Which of 16 crystals that contain indium has an estimated Vickers hardness of 5.28 GPa, within 0.20 GPa? The estimated Vickers hardness is calculated with PET-MAD-S 1.6 in UPET 0.3.1 for one candidate at a time. The table below lists the bulk modulus of every candidate, taken from earlier calculations.

| candidate | structure | bulk modulus (GPa) |
|---|---|---|
| InBSb2 | R3m | 53 |
| GaIn2Sb2P | P3m1 | 50 |
| Al2Ga2InSb5 | R3m | 48 |
| AlInAsP | Pmm2 | 67 |
| Al4In2Sb4AsP | Cm | 54 |
| Al2Ga4In2As5N3 | Pm | 87 |
| In4Sb2AsP | P3m1 | 50 |
| Al3InSb2P2 | Pmm2 | 60 |
| In8SbAs6P | Cm | 55 |
| Ga5In3P8 | P3m1 | 73 |
| In4SbAsP2 | P-42m | 57 |
| Ga2InSbAs2 | Imm2 | 54 |
| Al2In2SbAs3 | Pmm2 | 58 |
| Al3Ga2InPN5 | Cm | 157 |
| AlInBP3 | Cm | 92 |
| AlIn5P6 | P-4m2 | 67 |

Among crystals that contain indium, a higher bulk modulus mostly goes with a higher estimated Vickers hardness, according to earlier results. The search uses this.

The search begins with Al3Ga2InPN5, which gives 13.02 GPa.

Too high. Next is Ga5In3P8, with the lower bulk modulus of 73 GPa, giving 6.19 GPa.

The last two results, joined by a straight line, place the target near a bulk modulus of 62 GPa. Al3InSb2P2, with 60 GPa, is closest of those left. Result: 4.74 GPa.

Below target. AlInAsP, whose bulk modulus is higher at 67 GPa, gives 5.20 GPa.

This crystal is the one sought. Search complete.